The target is a density of states near the Fermi level of 0.412 states/eV per atom for Al5CoNi4 (Cmmm), with a tolerance of 0.006 states/eV per atom. We vary the share of Al replaced by Si and compute each setting with BLYP in SIESTA. The structures come from a prior relaxation with PBEsol. The setup permits runs at 0, 40, 60, 80 and 100 %. No intermediate or further settings enter the calculation.

At 0 %, the first calculation yields 0.481 states/eV per atom. With the first setting at the edge of the range and its value too high, the search has only one direction to go. It proceeds to 40 %, which gives 0.411 states/eV per atom. This is close enough to the target of 0.412 states/eV per atom, and the protocol ends after two runs. An interpolation between the runs gives 0.412 states/eV per atom at roughly 39.4 %.